Among 12 crystals that contain zirconium, I looked for one with a basal-plane phonon-limited resistivity at 300 K of 60.54 μΩ cm to within 1.00 μΩ cm, running PBEsol in the unnamed plane-wave code on one candidate after the other. Earlier calculations give the Drude plasma energy for every candidate, listed below.

| candidate | Drude plasma energy (eV) |
|---|---|
| ZrHf2C2N (P3m1) | 5.4 |
| ZrCu2Si2 (I4/mmm) | 3.1 |
| ZrNbSi2 (R-3m) | 3.6 |
| ZrTaCN (R3m) | 6.8 |
| Zr2Ta2CN (P3m1) | 2.8 |
| Zr3In (I4/mmm) | 3.9 |
| Zr2Nb2CN (P4mm) | 4.3 |
| ZrHf2CN2 (P-3m1) | 7.3 |
| MgZr2Ti (P4/mmm) | 3.7 |
| Zr2Ga (I4/mcm) | 4.0 |
| Zr2NbCN2 (P3m1) | 6.5 |
| ZrTi2C3 (P-3m1) | 3.5 |

Earlier results for crystals that contain zirconium show that those with a higher Drude plasma energy mostly have a lower basal-plane phonon-limited resistivity at 300 K. That guides the choice of the next candidate.

1. The first candidate is MgZr2Ti, with a basal-plane phonon-limited resistivity at 300 K of 35.94 μΩ cm.
2. To bring the value up, the next candidate has a lower Drude plasma energy: Zr2Ta2CN (2.8 eV). The result is 61.06 μΩ cm.

That matches the target within the tolerance, so the search stops with this crystal.